**Determination of the biaxial strain in the (010) plane at which MgSiO3 (C2/c) attains a target volume per atom**

The biaxial strain in the (010) plane at which the volume per atom of MgSiO3 (C2/c) reaches 11.04 Å³, within 0.01 Å³, was sought by calculations at the rigid-ion Morse level with LAMMPS. Calculations can be performed only at the following settings: -1, -0.5, 0, +0.5 and +1 %.

A first calculation was made at -0.5 %, yielding 10.99 Å³.

So far the result is too low. It is known that stretching a crystal usually gives it more volume. Accordingly, 0 % is chosen as the next setting, and 11.04 Å³ is obtained. The target of 11.04 Å³ is thus met within the tolerance, and the search is ended after two runs.